The objective is to find, among 12 point defects in crystals that contain zinc, a crystal whose change in volume per atom is 1.730 % within 0.100 %. Each candidate is calculated separately with PBE in VASP. The candidates and their distance to the site's neighbours, as obtained in earlier calculations, are listed in the table below.

| candidate | crystal structure | defect | mean distance to neighbours (Å) |
|---|---|---|---|
| Mg2ZnCdS4 | I-42m | Sb-doped, +1.2% biaxial strain in the (001) plane, cell of 32 atoms | 2.7325 |
| ZnAl4Pd | I222 | In-doped, −1.2% biaxial strain in the (100) plane, cell of 24 atoms | 2.7506 |
| ZnCd2TeSe2 | P3m1 | 25% Bi | 2.9638 |
| CsLaZnTe3 | Cmcm | 25% Al | 2.7031 |
| ZnGaTlO4 | R3m | N-doped, cell of 28 atoms | 1.9850 |
| Zn3Sn2PbP6 | P-4m2 | S-doped, cell of 24 atoms | 2.5604 |
| ZnCd3S4 | P-43m | Br-doped, cell of 32 atoms | 2.8559 |
| Mg3ZnN | Pm-3m | In-doped, cell of 35 atoms | 3.0730 |
| ZnCd2Hg3Se6 | Cm | 16.7% Cl | 3.1177 |
| ZnAl6SnN8 | Pm | C-doped, cell of 32 atoms | 2.0057 |
| ZnGa2O4 | spinel | F-doped, cell of 28 atoms | 2.2188 |
| ZnS | P6_3mc | 4.17% Sb | 2.5762 |

Previous results for point defects in crystals that contain zinc suggest that a larger distance to the site's neighbours is mostly accompanied by a larger change in volume per atom. The next candidate is chosen on this basis.

A first calculation, for Br-doped ZnCd3S4, gives 2.854 %.

Since the result exceeds the target, the next candidate should have a smaller distance to the site's neighbours. This is CsLaZnTe3 with 25% Al (2.7031 Å), which gives 1.153 %.

From a straight line through the previous two results, the target should lie at a distance to the site's neighbours of about 2.7549 Å. The nearest remaining crystal, In-doped ZnAl4Pd at 2.7506 Å, gives 1.670 %.

This is the crystal that was sought, and the search ends.